Search over 9 crystals that contain phosphorus. Target bulk modulus: 65.29 GPa within 0.20 GPa. Each candidate is a separate GFN1-xTB calculation in tblite. Earlier calculations give the volume per atom for every candidate. These values are listed here.

| candidate | volume per atom (Å³) |
|---|---|
| Al2AsP (Cc) | 21.44 |
| B6SbAsP4 (C222) | 12.84 |
| In6AsP5 (P3m1) | 26.88 |
| Al3InP4 (P-43m) | 22.64 |
| Al3Ga3As4P2 (P1) | 22.38 |
| Al4Ga2As4PN (C222) | 20.22 |
| Al3Ga2InAs5P (Cm) | 22.82 |
| In3As2P (C222) | 27.52 |
| Al2In2AsP3 (Pmm2) | 23.71 |

Guide for this search: among crystals that contain phosphorus, those with a larger volume per atom mostly have a lower bulk modulus. This comes from earlier results.

Starting candidate: B6SbAsP4, with 152.60 GPa. The value is too high, so the search moves to a larger volume per atom. In6AsP5 has 26.88 Å³, and its result is 65.17 GPa. This is the crystal the search was for. The search ends.